In this exercise, the biaxial strain in the (10-10) plane is varied until the mean nearest-neighbour distance of Si3N4 (P6_3/m) lies within 0.0010 Å of 1.7329 Å. The mean nearest-neighbour distance is calculated with RPBE in SIESTA. The settings that can be run are -2.4, -1.6, -0.8 and 0 %, and nothing in between.

We start at 0 % and obtain 1.7543 Å.

So far the result is too high, and it is known that stretching a crystal usually moves its atoms apart. The search therefore continues with -0.8 % and obtains 1.7476 Å.

From a linear estimate based on the last two runs, the target lies near -2.56 %. The closest setting we can use is -2.4 %, giving 1.7329 Å.

That is close enough to 1.7329 Å to lie within the tolerance, so the search stops after three runs.